This search looks for the biaxial strain in the (001) plane at which the density of La2CuAuSe4 (Pma2) equals 7.74 g/cm³, to within 0.01 g/cm³. All runs are done with PBEsol in VASP 6.6.1. The available settings are -3.6, -2.4, -1.2 and 0 %, and no others can be run.

A first run at 0 % gives 7.59 g/cm³. So far the result is too low. It is known that stretching a crystal usually lowers its density. This points to -2.4 % as the next setting, which gives 7.74 g/cm³. This result is close enough to the target, so no further run is needed.